We next determine the pressure that gives WN (WC type) a Fermi velocity of 7.223 ×10⁵ m/s, within 0.020 ×10⁵ m/s, through a series of PBE calculations in VASP. Runs are available at 0, 4, 8 and 16 GPa and at no other settings.

The first run, at 4 GPa, gives 7.129 ×10⁵ m/s.

Since the result is too low and one run alone does not show the direction, a second run followed at 8 GPa. It yields 7.210 ×10⁵ m/s. That result lies within the tolerance, and no further runs were needed. The search took two runs in total.